Biaxial strain in the (001) plane required for a chosen band gap in SnPb3Te4 (P4/mmm)

At what biaxial strain in the (001) plane does the band gap of SnPb3Te4 (P4/mmm) reach 0.374 eV, within 0.010 eV? We answer this with PBE calculations in GPAW. Calculations can only be run at the following settings: -2.4, -1.2, 0, +1.2 and +2.4 %.

Starting at 0 %, we obtain 0.412 eV.

The value lies above the target, so a second point at +1.2 % was calculated to fix the direction. It gives 0.454 eV.

From the last two runs, a linear estimate gives roughly -1.1 %. The run at -1.2 %, the closest available, yields 0.350 eV.

Neither -1.2 % nor 0 % gets within the tolerance of the target, although 0.374 eV lies between their results and the two settings are neighbours. The nearer is -1.2 %, giving 0.350 eV. Interpolating linearly gives about -0.7 %.